We want to know the pressure for which the lattice parameter b of TiAl3CuPt (Amm2) comes to 3.681 Å within 0.003 Å. Calculations with PBEsol, carried out in VASP 6.6.1, will tell us. Only 0, 1.5, 3 and 6 GPa are available as settings for the runs, and any answer must be chosen from among them.

At 0 GPa, where we start, the calculation gives 3.687 Å. Since the value is too high and pressure usually shortens the lattice parameters, there is no need to test settings on the other side. The next run, at 3 GPa, produces 3.663 Å. With the target enclosed by the runs at 0 GPa and 3 GPa, a setting between the two, 1.5 GPa, is the natural next step. It yields 3.674 Å. Although the target of 3.681 Å lies between the results for 0 GPa and 1.5 GPa, which are neighbours among the available settings, neither result is close enough to count. The best we can report is 0 GPa, giving 3.687 Å. Interpolating linearly between the two results suggests that the target would be reached at about 0.7 GPa.